# Finding the thickness of a film with (100) faces at which Zr2Ti2NbN5 (C2/m) has the mean nearest-neighbour distance we want

Here is the question. At which thickness of a film with (100) faces does the mean nearest-neighbour distance of Zr2Ti2NbN5 (C2/m) reach 2.0905 Å, within 0.0040 Å? We answer it with PBEsol calculations in Quantum ESPRESSO. The catch is that runs exist for 4.5, 8.9, 13.4 and 17.9 Å and for nothing in between.

At 8.9 Å, the first run gives 2.0456 Å. That is too low. One run does not tell us which way to go, so we try 4.5 Å. It gives 2.0099 Å.

We moved away from the target. Turning around, we run at 17.9 Å and get 2.0912 Å. That result falls inside the tolerance. The search ends here, with three runs in total.

This table puts every run from the text in one place. It keeps the order in which they ran.

| thickness (Å) | mean nearest-neighbour distance (Å) |
|---|---|
| 8.9 | 2.0456 |
| 4.5 | 2.0099 |
| 17.9 | 2.0912 |